The aim is to find which of 11 films that contain niobium has a work function of 4.00 eV, to within 0.04 eV. The work function is calculated for one candidate at a time with PBE in GPAW 26.7.0.

Earlier calculations give the following mean nearest-neighbour distance for the candidates:

```
candidate        crystal structure                     film  mean nearest-neighbour distance (Å)
TaNbN(100)                  P4/nmm                    7.9 Å                                2.131
Nb2W2Mo(100)                  C2/m                   13.2 Å                                2.661
TaNbP2(010)                     Cm                    5.0 Å                                2.457
Ta3Nb2W5(010)                    –  12 Å, Nb at the surface                                2.758
TaNbC2(010)                   C2/m                   14.2 Å                                2.186
NbMo(110)                CsCl type                    9.1 Å                                2.724
TaNbSe3(010)                P2_1/m                    3.4 Å                                2.525
NbSiAs(100)                 P4/nmm                    3.5 Å                                2.523
NbW(010)                      Cmme                    9.2 Å                                2.742
TiNbC2(10-10)                 R-3m                    3.6 Å                                2.055
Zr2TiNbSi4(100)                  –   8 Å, Nb at the surface                                2.515
```

Earlier results for films that contain niobium show that those with a larger mean nearest-neighbour distance mostly have a larger work function, which guides the choice of candidate. The search starts with TiNbC2(10-10), which gives 3.58 eV. As the result is too low, the search moves to a larger mean nearest-neighbour distance, choosing TaNbP2(010) (2.457 Å). This gives 4.60 eV. A linear estimate from the last two results points to a mean nearest-neighbour distance of roughly 2.221 Å. The closest remaining candidate is TaNbC2(010), at 2.186 Å, which gives 3.97 eV. That matches the target of 4.00 eV, and the search stops after three runs.